# Finding the share of As replaced by Sb that gives AlTlAsP (P3m1) a chosen volume per atom

Here the task is to find the share of As replaced by Sb that brings the volume per atom of AlTlAsP (P3m1) to 28.867 Å³, with a tolerance of 0.100 Å³. The runs are done with PBE in CP2K. The runs I have available cover 0, 25, 50, 75 and 100 % and nothing in between.

The first run, at 25 %, gives 26.749 Å³. The result lies below the target, and a second run is needed to find the direction. At 0 % it comes out at 26.009 Å³. If the value changed linearly, the target would be reached at about 97 %. The closest available setting is 100 %. It gives 28.929 Å³. That is within the tolerance, so I stop here.

The table below lists all the runs I have just described, in the order in which I made them.

```
share replaced (%),volume per atom (Å³)
25,26.749
0,26.009
100,28.929
```